### Finding the strain along [110] under uniaxial stress at which MgO (rock salt) reaches a wanted band gap

This search targets a band gap of 6.89 eV (within 0.02 eV) for MgO (rock salt), varying the strain along [110] under uniaxial stress. All runs use G0W0@PBE in VASP 6.6.1. We used structures previously relaxed at the PBEsol level. Runs can be performed at 0, +1.2, +2.4 and +3.6 %, but not at any intermediate setting.

A first run at 0 % gives 7.22 eV. A value that is too high at an end setting leaves only one direction open. Moving that way, we try +2.4 % next and find 6.90 eV. This matches the target of 6.89 eV within the tolerance, so the search ends.